Out of 9 crystals of space group P6_3/mmc that contain arsenic, the aim was to find one with a shear modulus of 12.0 GPa, allowing 0.9 GPa. Candidates were calculated one after another with PBE in VASP. The table below lists the volume per atom of each candidate, taken from earlier calculations.

\begin{tabular}{lr}
\hline
candidate & volume per atom (Å³) \\
\hline
NaMgAs & 23.159 \\
Na3As & 25.399 \\
NaBeAs & 19.124 \\
LaAs & 36.166 \\
K3As & 38.658 \\
LiBeAs & 15.685 \\
TiAs & 17.456 \\
NaCuAs & 20.996 \\
Li3As & 16.062 \\
\hline
\end{tabular}

Among crystals of space group P6_3/mmc that contain arsenic, earlier results showed that the shear modulus was mostly lower where the volume per atom was larger. The search followed this trend.

1. The search started with Na3As. Its shear modulus was 13.5 GPa.
2. Being too high, the result led to the choice of LaAs, a crystal with a larger volume per atom of 36.166 Å³, which yielded 12.0 GPa.

This crystal met the target within the tolerance, and the search ended after two runs.